The share of Pt replaced by Ni at which the density of Pt2Si (P-62m) equals 15.8 g/cm³ within 0.4 g/cm³ is sought. Calculations are carried out with MACE-MPA-0 in MACE. Only the settings 0, 33.3, 50 and 100 % are available for runs.

A first calculation at 33.3 % yields 13.0 g/cm³.

Because a single run gives no indication of how the setting should be changed to raise the value, a second run is performed at 100 %. The result is 7.3 g/cm³.

A straight line through the last two runs reaches the target at about 1 %. The nearest available setting, 0 %, is used next and gives 15.6 g/cm³.

The search therefore ends, the target of 15.8 g/cm³ having been reached within the tolerance after three runs.